For AsS (C2/c), the task is to tune the pressure until the band gap is 1.80 eV, within 0.03 eV. Each setting is calculated with HSE06+D3(BJ) in VASP 6.6.1. We did not relax the structures with the same method. They had been relaxed with rev-vdW-DF2 before these calculations. Only the settings 0, 1.5, 3 and 4.5 GPa are available for runs.

The search begins at 4.5 GPa, with a result of 1.50 eV. The first run already used the setting at the end of the range, and its value came out too low. Only settings on one side remain, so the next run used 1.5 GPa, which gave 1.81 eV. This lies close enough to the target value of 1.80 eV, so no further runs are needed. For exactly 1.80 eV, interpolation between the runs gives a setting of about 1.60 GPa.